Question: which of 12 films with (100) faces that contain sulfur has an electron affinity of 4.796 eV, within 0.080 eV? The electron affinity is calculated with PBEsol in Quantum ESPRESSO, one candidate at a time. Earlier calculations give the following values of the band gap for the candidates.

```
candidate	crystal structure	film	band gap (eV)
Y10S2O13(100)	–	11 Å, S at the surface	2.21
AlPS4(100)	I-4	11.1 Å	1.88
Zn5Se4S(100)	I-4m2	7.9 Å	1.95
Hg5SeS4(100)	I-4m2	6.3 Å	0.72
Sr2MgB2S6(100)	C2/m	9.7 Å	1.60
VBS4(100)	I-4	5.1 Å	0.43
Hg3SeS2(100)	I-4m2	8.4 Å	0.59
Bi2SO2(100)	I4/mmm	7.6 Å	1.65
Mg5TeS4(100)	I-4m2	8.3 Å	1.84
KNa2H3S3(100)	–	11 Å, K at the surface	2.95
Zn3Hg3Se4S2(100)	–	11 Å, S at the surface	0.89
Be2Cd3TeS4(100)	I-4m2	3.9 Å	1.29
```

In earlier results for films with (100) faces that contain sulfur, band gap and electron affinity mostly move in opposite directions, with a larger band gap corresponding to a smaller electron affinity. Candidates are chosen accordingly. The search begins with Zn5Se4S(100), for which the calculated electron affinity is 3.771 eV. Since the result falls short of the target, the search turns to Be2Cd3TeS4(100), whose band gap is smaller, at 1.29 eV. Its result is 3.145 eV. With Be2Cd3TeS4(100), the result moved away from the target instead of toward it. The band gap alone does not decide, and the search is continued. Since the result falls short of the target, the search turns to VBS4(100), whose band gap is smaller, at 0.43 eV. Its result is 5.447 eV. A straight line through the previous two results gives a band gap of about 0.67 eV for the target. Next is Hg5SeS4(100) (0.72 eV), the nearest remaining, with 4.699 eV. From the last two results, a linear estimate places the target at a band gap of about 0.68 eV. The candidate nearest to this is Hg3SeS2(100), with a band gap of 0.59 eV. It gives 4.814 eV. This meets the target within the tolerance, and the search among the crystals ends here.